Selection of a crystal with a target formation energy from crystals of space group P-31m

Which of 10 crystals of space group P-31m has a formation energy of -0.7352 eV/atom, within 0.0800 eV/atom? The candidates are calculated one by one with r2SCAN in VASP 6.6.1.

For each candidate, the mean nearest-neighbour distance has been obtained in earlier calculations. These values are as follows.

<table>
<tr><th>candidate</th><th>mean nearest-neighbour distance (Å)</th></tr>
<tr><td>MgW2O6</td><td>1.99</td></tr>
<tr><td>Zr10AlIn6Sn</td><td>2.91</td></tr>
<tr><td>Zr10AlGaPb6</td><td>2.89</td></tr>
<tr><td>LiAlPb2O6</td><td>2.01</td></tr>
<tr><td>CaW2O6</td><td>2.02</td></tr>
<tr><td>SrBi2O6</td><td>2.17</td></tr>
<tr><td>SrPt2O6</td><td>2.04</td></tr>
<tr><td>CaTa2O6</td><td>2.04</td></tr>
<tr><td>GeSb2O6</td><td>2.04</td></tr>
<tr><td>Zr10AlGaSb6</td><td>2.86</td></tr>
</table>

In earlier results for crystals of space group P-31m, the mean nearest-neighbour distance and the formation energy mostly rise together: a larger mean nearest-neighbour distance goes with a higher formation energy. This is used to select candidates.

Starting with CaTa2O6, the calculation gives a formation energy of -3.2681 eV/atom.

With the value too low, Zr10AlIn6Sn is chosen next for its larger mean nearest-neighbour distance of 2.91 Å. Its result is -0.4223 eV/atom.

A straight line through the last two results puts the target at a mean nearest-neighbour distance of about 2.81 Å. Of the remaining candidates, Zr10AlGaSb6 comes nearest (2.86 Å), and it gives -0.8376 eV/atom.

Since the value is too low, a candidate with a larger mean nearest-neighbour distance follows, namely Zr10AlGaPb6 with 2.89 Å. The calculation gives -0.4970 eV/atom.

After four runs, no crystal satisfying the criterion has been found. The results obtained and the rule that directed the search indicate a mean nearest-neighbour distance in the range from 2.86 Å to 2.89 Å for the wanted crystal. No candidate that has not yet been tried lies in this range. The nearest value recorded is -0.8376 eV/atom, for Zr10AlGaSb6.